Our goal here: a Fermi velocity of 3.05 ×10⁵ m/s for Pd (fcc), within 0.01 ×10⁵ m/s, by choosing the right pressure. All runs are done with revTPSS in VASP. Calculations are limited to this set: 0, 1.5, 3, 4.5 and 6 GPa.

Starting at 6 GPa, we obtain 3.10 ×10⁵ m/s. The first run, at the outermost setting, gave a value that is too high. With that, the search can only move in one direction. Next comes 4.5 GPa, with a result of 3.07 ×10⁵ m/s. Drawing a straight line through the last two results, the target lies near 3.5 GPa. The nearest available setting, 3 GPa, gives 3.05 ×10⁵ m/s. That falls within the tolerance, so the search is finished.

To keep track of what was done, the runs are summarised here in the order they were made.

\begin{tabular}{lr}
\hline
pressure (GPa) & mean Fermi velocity (×10⁵ m/s) \\
\hline
6 & 3.10 \\
4.5 & 3.07 \\
3 & 3.05 \\
\hline
\end{tabular}